The volume per atom of Sr2HfSnO6 (P4/mmm) depends on the pressure. Which pressure gives 13.61 Å³, within 0.02 Å³? PBE calculations in CP2K 2026.2 are used to find out. Runs are available only at 0, 1.5, 3 and 4.5 GPa.

The first run is at 0 GPa. It gives 14.02 Å³.

The value so far is too high. Since pressure lowers the volume per atom, the next setting is 3 GPa. It gives 13.75 Å³.

A straight line through the two latest runs meets the target at about 4.6 GPa. At 4.5 GPa, the nearest setting, the run gives 13.62 Å³.

This is within the tolerance. The search ends.